## Tuning the heat capacity at 300 K of ZnTe (zinc blende) by share of Te replaced by S

The question is which share of Te replaced by S gives ZnTe (zinc blende) a heat capacity at 300 K of 24.2 J/(K·mol of atoms), within 0.1 J/(K·mol of atoms). It was answered by calculations with PBEsol in VASP. Calculations are available only at the following settings: 0, 25, 50, 75 and 100 %.

The first run, at 25 %, gives 23.9 J/(K·mol of atoms). This falls short of the target, but a single run cannot tell which way to go. A second run at 75 % gives 23.2 J/(K·mol of atoms). A straight line through the last two runs reaches the target at about 4 %. The nearest available setting is 0 %, which gives 24.2 J/(K·mol of atoms). That is close enough to the target of 24.2 J/(K·mol of atoms), and the search ends.